Selecting from crystals that contain germanium by minimum direct gap

This search covers 8 crystals that contain germanium and targets a minimum direct gap of 2.15 eV within 0.10 eV. The minimum direct gap is calculated for each candidate in turn, with PBE+U in SIESTA. We used structures previously relaxed at the PBE level.

Each candidate's mean atomic mass is already available, as shown below.

```
candidate  structure  mean atomic mass (u)
GeSnO3          Amm2                  47.9
ZrGeO3          Amm2                  42.4
TiGeO3          Amm2                  33.7
Si2GeO6           C2                  25.0
Si3GeO8         C2/m                  23.7
Zr2SiGeO8        I-4                  34.3
ZrGeO4        Pmn2_1                  38.0
SiGeO4            C2                  27.5
```

We are guided by a trend from earlier results for crystals that contain germanium: a higher mean atomic mass mostly comes with a smaller minimum direct gap. We start with Si2GeO6, which gives 4.76 eV. To bring the value down, the search moves to a higher mean atomic mass and takes ZrGeO3 (42.4 u), which gives 3.02 eV. The value is above the target. The next candidate should have a higher mean atomic mass. GeSnO3 has 47.9 u, and it gives 1.93 eV. The search closes here with no crystal found. Based on the results and the search rule, the wanted crystal should have a mean atomic mass between 42.4 u and 47.9 u. No remaining candidate lies there, and the nearest value came from GeSnO3, with 1.93 eV.